**Which biaxial strain in the (0001) plane gives AlBiSb2Te6 (R3m) the wanted density**

Calculations with rev-vdW-DF2 in VASP 6.6.1 serve to determine the biaxial strain in the (0001) plane at which AlBiSb2Te6 (R3m) reaches a density of 6.43 g/cm³, within 0.01 g/cm³. Calculations can be carried out only at the following settings: 0, +0.8, +1.6 and +2.4 %.

The first run, at 0 %, gives 6.52 g/cm³. At this stage the value is too high. Given that stretching a crystal usually lowers its density, +0.8 % is the setting to try next, and it gives 6.47 g/cm³. Next, a linear estimate through the last two runs gives about +1.44 %, so the run is made at +1.6 %, the nearest available. It gives 6.43 g/cm³. This is within the tolerance of the target, and the search ends.

In order of execution, the runs discussed so far are summarized below.

\begin{tabular}{lr}
\hline
strain (\%) & density (g/cm³) \\
\hline
0 & 6.52 \\
0.8 & 6.47 \\
1.6 & 6.43 \\
\hline
\end{tabular}